**Matching a wanted shear modulus within crystals with the Heusler structure that contain copper**

We search 11 crystals with the Heusler structure that contain copper for a shear modulus of 47.24 GPa, within 2.00 GPa. Each candidate is calculated in turn with PBEsol in VASP 6.6.1.

Earlier calculations give the formation energy of each candidate. The table lists these values.

```
candidate,formation energy (eV/atom)
ScInCu2,-0.35
ZrZnCu2,-0.24
CdCu2Pb,0.25
TiAlCu2,-0.32
Al2NiCu,-0.46
HfAlCu2,-0.35
Al2CoCu,-0.39
Mg2CdCu,-0.06
LiCu2Si,-0.25
LiCu2Ge,-0.20
ZrAlCu2,-0.38
```

Earlier results for crystals with the Heusler structure that contain copper show that those with a higher formation energy mostly have a lower shear modulus. This guides the choice of candidate.

The first candidate is Al2NiCu. Its shear modulus comes out at 66.93 GPa. The value exceeds the target. A higher formation energy is called for. LiCu2Si has -0.25 eV/atom and gives 61.81 GPa. Too high. The next candidate should have a higher formation energy. Mg2CdCu, at -0.06 eV/atom, gives 23.72 GPa. The last two results define a straight line. It meets the target at a formation energy of about -0.18 eV/atom. LiCu2Ge, at -0.20 eV/atom, is nearest among those left. It yields 46.04 GPa. The crystal matches the target within the tolerance. The search ends.